**Finding a suitable electronic permittivity among crystals of three elements**

This example shows how to search 11 crystals of three elements for an electronic permittivity of 4.822, to within 0.200, by calculating the electronic permittivity of one candidate at a time with PBEsol in VASP. Earlier calculations give the minimum direct gap for every candidate, as shown here.

| candidate | structure | minimum direct gap (eV) |
|---|---|---|
| Y2Ti2O7 | Fd-3m | 2.8 |
| Mg3ZnS4 | C2/m | 1.9 |
| VCu3S4 | P-43m | 1.4 |
| NbFeBi | half-Heusler | 1.3 |
| Ca2AsCl | R-3m | 1.4 |
| Al3BN4 | Pm | 4.3 |
| Cs5Br4Cl | I4/m | 4.4 |
| Sr3CaSe4 | Pm-3m | 2.0 |
| Li2CO3 | C2/m | 4.6 |
| Li4HN | I4_1/a | 2.3 |
| SnSiO4 | I4_1/amd | 2.2 |

In earlier results for crystals of three elements, the minimum direct gap and the electronic permittivity mostly move in opposite directions, with a larger minimum direct gap going with a lower electronic permittivity. This tells us which candidate to pick.

Our first calculation is for Li4HN, and it gives 5.352. That is too high, so we pick a crystal with a larger minimum direct gap: Al3BN4, whose minimum direct gap is 4.3 eV. It gives 4.785. That is close enough to the target of 4.822, so the search ends with this crystal.